Which of these 14 crystals that contain selenium reaches a band gap of 1.311 eV, to within 0.100 eV? Candidates were calculated one by one, HSE06+D3 in VASP.

The volume per atom of each candidate is known from earlier calculations:

| candidate | structure | volume per atom (Å³) |
|---|---|---|
| In2Sb2SeS | Pm | 32.520 |
| SiSe2 | CdI2 type | 21.597 |
| P2Te2Se | R-3m | 23.603 |
| H5SeC9ClO | P-1 | 11.815 |
| Zr3SeS5 | R3 | 23.709 |
| Ga7InTe3Se5 | P3m1 | 27.737 |
| Ga4Se3S | Pm | 24.408 |
| ZnSe | P6_222 | 20.526 |
| HfSe2 | CdI2 type | 25.532 |
| H4SeCN2 | P2_12_12 | 11.975 |
| H4SeCN2 | Pnma | 12.188 |
| Zr3HfSe12 | Cm | 24.095 |
| H6SeC8 | P2_1 | 11.086 |
| SnSe2 | P6_3mc | 26.848 |

Earlier results for crystals that contain selenium show that those with a larger volume per atom mostly have a smaller band gap. That guides the choice here.

I started with H4SeCN2 (Pnma). Result: 4.229 eV.

The result is too high. Ga7InTe3Se5, whose volume per atom is 27.737 Å³ and so larger, gives 1.008 eV.

A linear estimate through the last two runs gives about 26.274 Å³ in volume per atom. The closest candidate not yet run is SnSe2, at 26.848 Å³. It gives 1.258 eV.

That is close enough to 1.311 eV to be within the tolerance, so this crystal is the one sought.